For CuPd (CsCl type), the pressure was sought at which the mean nearest-neighbour distance equals 2.553 Å, within 0.002 Å. The answer was obtained from PBEsol calculations in VASP. Calculations are restricted to the settings 0, 3, 6 and 12 GPa, and no others can be run.

First, a run at 0 GPa was made, giving 2.565 Å. The run so far gave a value that is too high, and pressure usually brings the atoms closer together. This points towards 6 GPa, which was run next and gave 2.540 Å. A straight line through the last two runs reaches the target at about 2.9 GPa. The nearest available setting, 3 GPa, was run next and gave 2.552 Å. The target of 2.553 Å is met within the tolerance, so no further runs were needed.

All runs described above are listed below in the order in which they were made.

| pressure (GPa) | mean nearest-neighbour distance (Å) |
|---|---|
| 0 | 2.565 |
| 6 | 2.540 |
| 3 | 2.552 |